This section follows a search for the strain along [001] under uniaxial stress that gives RuGe (C2/m) a density of states near the Fermi level of 0.773 states/eV per atom, within 0.005 states/eV per atom, the density of states near the Fermi level being calculated with optPBE-vdW in VASP 6.6.1. Before these calculations were made, the structures had been relaxed with a different method, PBEsol. At our disposal are runs at the settings -2, -1, 0, +1 and +2 % and at no others, and it is within this set that the answer has to be found.

At 0 %, the starting point, the result is 0.692 states/eV per atom. Being too low, this calls for a change of setting, but its direction cannot be told from one run. A second run at −1 % gives 0.675 states/eV per atom.

Going the other way, since the last step led away from the target, we try +1 % and obtain 0.724 states/eV per atom. The last two runs, joined by a straight line, suggest that the target is reached at about +3.0 %. We therefore take +2 %, the nearest setting, and obtain 0.771 states/eV per atom. With this value inside the tolerance, the search comes to an end.

Taken together, the runs form the sequence set out in the following table.

| strain (%) | DOS within 0.2 eV of the Fermi level (states/eV per atom) |
|---|---|
| 0 | 0.692 |
| −1 | 0.675 |
| 1 | 0.724 |
| 2 | 0.771 |